Which of 11 crystals of space group Cm has a minimum direct gap of 1.986 eV, within 0.100 eV? The minimum direct gap is calculated with PBE in CP2K, one candidate at a time. The table lists the volume per atom of each candidate, taken from earlier calculations.

| candidate | volume per atom (Å³) |
|---|---|
| La2LuYO6 | 15.193 |
| AlBN2 | 8.825 |
| AlGa2As3 | 23.841 |
| ScNb2AlO8 | 13.071 |
| Sc3GaIn2N6 | 14.608 |
| YScGa4N6 | 13.232 |
| ScAl2N3 | 11.876 |
| Ge4SnTe5 | 30.083 |
| Ge2SnTe2Se | 28.793 |
| MgCd2Te2Se | 33.590 |
| LuAlGaInO6 | 11.991 |

Among crystals of space group Cm, a larger volume per atom has mostly gone with a smaller minimum direct gap in earlier results. The choice of candidates follows this. Starting with MgCd2Te2Se, the result is 0.816 eV. To raise the value, a candidate with a smaller volume per atom is taken: AlGa2As3, at 23.841 Å³. The result is 0.439 eV. The value for AlGa2As3 went against the rule of thumb, away from the target. This shows that the volume per atom does not account for everything. The search carries on. Since the value is too low, the search moves to a smaller volume per atom. Sc3GaIn2N6, with 14.608 Å³, gives 1.646 eV. The last two results, taken on a straight line, point to a volume per atom near 12.007 Å³. The next candidate is therefore LuAlGaInO6, at 11.991 Å³, which gives 2.020 eV. The search is complete. This crystal is the one that was looked for.